Here the candidates are 8 nitrogen-doped crystals, and the target is a maximum gap near the Fermi level of 2.45 eV within 0.09 eV. We compute it with rev-vdW-DF2 in VASP for one crystal at a time.

The change in volume per atom of every candidate is already known from previous calculations. The values are collected here:

| candidate | crystal structure | defect | change in volume (%) |
|---|---|---|---|
| AlClO | Pmmn | N-doped, cell of 24 atoms | 0.7 |
| GeSnO2 | P4/nmm | N-doped, cell of 32 atoms | -1.0 |
| PbC2O4 | P-1 | N-doped, cell of 28 atoms | 0.0 |
| WMoS4 | P-6m2 | N-doped, −1% biaxial strain in the (0001) plane, cell of 24 atoms | -0.9 |
| CrWSe2S2 | P3m1 | N-doped, cell of 24 atoms | -1.3 |
| ZnSnS2 | R-3m | N-doped, cell of 32 atoms | -6.6 |
| GeS | Pnma | N-doped, cell of 32 atoms | -1.2 |
| Sn2H2S | C2/m | N-doped, cell of 30 atoms | -3.7 |

Earlier results for nitrogen-doped crystals show that those with a larger change in volume per atom mostly have a larger maximum gap near the Fermi level. We use this to decide which candidate to try next.

For N-doped WMoS4, the first crystal we calculate, the maximum gap near the Fermi level is 0.25 eV. With the value too low, the next choice is N-doped AlClO, which has a larger change in volume per atom of 0.7 % and gives 4.67 eV. Drawing a straight line through the last two results, we expect the target at a change in volume per atom of roughly -0.1 %. We take N-doped PbC2O4 (0.0 %) and obtain 1.12 eV. After three runs, we can close the search without a hit. The results and the guiding rule place the wanted change in volume per atom between 0.0 % and 0.7 %, and no remaining candidate lies there. The nearest value we found belongs to N-doped PbC2O4, with 1.12 eV.